Which of 12 crystals that contain magnesium has an effective electron mass of 0.08 mₑ, within 0.02 mₑ? Calculations with PBEsol in VASP, one candidate at a time, can find out. The structures themselves come from an earlier relaxation with PBE. The table below lists the minimum direct gap of each candidate, taken from earlier calculations.

```
candidate    structure  minimum direct gap (eV)
MgS             P6_3mc                     3.21
MgZn5Sn2Te8       P3m1                     0.97
MgZnSn2O6           R3                     1.88
Mg3Cd5O8            Pm                     0.54
MgZn3CdTe5         R3m                     0.75
Mg4Cu4AsP3       P-43m                     0.46
MgZn5Pb2Te8       P3m1                     1.07
MgZrTa2O8           Cm                     3.29
MgZn2CdO4        P-42m                     0.72
MgZn3CdS5          R3m                     1.45
MgHf2ZnO6           R3                     4.27
MgZn7O8             Pm                     0.86
```

A useful pattern holds for crystals that contain magnesium in earlier results: a larger minimum direct gap mostly comes with a larger effective electron mass.

Starting with MgZn5Sn2Te8, the calculation gives 0.60 mₑ. Above the target, then. Next in line is Mg4Cu4AsP3, chosen for its smaller minimum direct gap of 0.46 eV, and it gives 0.07 mₑ. This is the crystal the search was looking for, found after two runs.